# Finding a target minimum direct gap among crystals that contain tantalum

Which of 8 crystals that contain tantalum has a minimum direct gap of 0.97 eV, within 0.08 eV? The minimum direct gap is calculated with PBEsol in Quantum ESPRESSO, one candidate at a time. Before these calculations, the structures had been relaxed with another method, r2SCAN.

The following table gives the known mean atomic mass of every candidate.

| candidate | structure | mean atomic mass (u) |
|---|---|---|
| TaNbO5 | Cm | 51 |
| TaNbO5 | Pm | 51 |
| ScTaPb2O6 | Pmm2 | 74 |
| LaTa2AlSe8 | C2 | 97 |
| TaAlPb2O6 | Pmm2 | 72 |
| LaTa2AlS8 | C2 | 65 |
| LaTa2AlO8 | C2 | 55 |
| Ta3VO10 | Pm | 54 |

For crystals that contain tantalum, previous results suggest a simple guide: where the mean atomic mass is higher, the minimum direct gap is mostly smaller. The candidates are picked with this in mind. The first calculation, for Ta3VO10, gives a minimum direct gap of 1.60 eV. That is too high, so the next candidate has a higher mean atomic mass: LaTa2AlS8, with 65 u. It gives 0.93 eV. The search ends with this crystal, after two runs.